Searching crystals that contain gallium for a target minimum direct gap

To find a minimum direct gap of 1.675 eV within 0.100 eV among 12 crystals that contain gallium, the candidates are calculated one by one with LAK in VASP 6.6.1. The volume per atom of the candidates, as obtained in earlier calculations, is summarised in the following table.

```
candidate,structure,volume per atom (Å³)
Ga2SbP,P-4m2,25.516
YAl2GaN4,Cm,12.748
Cs2Ga2SO3,R-3m,22.555
Al2GaSb3,P3m1,30.750
Sc2GaN3,P-3m1,10.992
GaAlAs2,P-4m2,23.743
Sr2TaGaO6,Fm-3m,12.598
GaAlN2,R3m,11.144
AlGaInAs3,P3m1,25.766
AlGa6Sb7,Imm2,30.710
Ga2In3As5,I-4m2,27.515
GaIn2BN4,Pm,12.167
```

For crystals that contain gallium, earlier results indicate that the volume per atom and the minimum direct gap mostly move in opposite directions: a larger volume per atom tends to accompany a smaller value of minimum direct gap. The choice of candidates follows this. First, AlGaInAs3 is calculated, giving a minimum direct gap of 0.792 eV. To raise the value, the next candidate is Cs2Ga2SO3, with a smaller volume per atom of 22.555 Å³. Its result is 2.974 eV. A straight line through the last two results places the target at a volume per atom of about 24.467 Å³. Of the remaining candidates, GaAlAs2 comes closest with 23.743 Å³, and it gives 1.722 eV. With this result the search for a crystal matching 1.675 eV is complete.